The question is which biaxial strain in the (001) plane gives Si3Ge5 (Cm) a density of 4.13 g/cm³, allowing a deviation of 0.01 g/cm³. I answer it with GPAW 26.7.0, at the PBE level. I can only run calculations at the following settings: -4.5, -3, -1.5 and 0 %.

Beginning with -3 %, I get 4.31 g/cm³. So far the result is too high. It is known that stretching a crystal usually lowers its density. This points me to -1.5 %, and that run gives 4.22 g/cm³. The linear estimate through the last two points is 0.0 %. Taking the nearest available setting, 0 %, I obtain 4.13 g/cm³. This result lies close enough to 4.13 g/cm³, and the search ends after three runs.